**Dependence of the shear modulus of AlGa3In4N8 (Pm) on the share of In replaced by Y**

This section determines the share of In replaced by Y that brings the shear modulus of AlGa3In4N8 (Pm) to 32.7 GPa, to within 2.0 GPa, using PET-MAD-S 1.6+D3(BJ) as implemented in UPET 0.3.1. Calculations are available only at the settings 25, 50, 75 and 100 %.

Starting at 25 %, the calculation produces 65.4 GPa. First run: extreme setting, value too high. Only the settings on one side remain, so 50 % comes next. Result: 54.9 GPa. Since the previous step was in the right direction but too short, the search goes further, to 100 %, where the result is 33.1 GPa. The run at 100 % gives 33.1 GPa, which is close enough to 32.7 GPa. The search ends after three runs.